**Locating the share of Se replaced by S that yields the required density in ZnSe (wurtzite)**

To find the share of Se replaced by S giving ZnSe (wurtzite) a density of 4.92 g/cm³ (tolerance 0.06 g/cm³), a series of LDA calculations was carried out in CP2K. Results can only be obtained for 0, 25, 50, 75 and 100 %.

The initial calculation, at 100 %, returns 4.32 g/cm³.

A value below the target from the first run, taken at an end of the range, leaves only one direction open. Next in that direction is 50 %, with a result of 4.96 g/cm³.

That is close enough to the target of 4.92 g/cm³, and the search stops after two runs.